# A search over the strain along a shortest lattice vector under uniaxial stress for a target band gap of WTe2 (single layer)

We seek the strain along a shortest lattice vector under uniaxial stress at which WTe2 (single layer) has a band gap of 1.109 eV. A deviation of 0.010 eV is accepted. The band gap is calculated with PBE, using CP2K. Only the settings -3, -1.5, 0, +1.5 and +3 % can be computed. Values between them are not available.

The first setting is 0 %. It gives 1.045 eV.

The value is below the target. The direction to move is not yet known, so we try +1.5 %. The result is 0.984 eV.

A straight line through the two latest results suggests about -1.6 %. Since -1.5 % is the nearest setting, we run there. It gives 1.111 eV.

The result is close enough to 1.109 eV. The search is complete after three runs.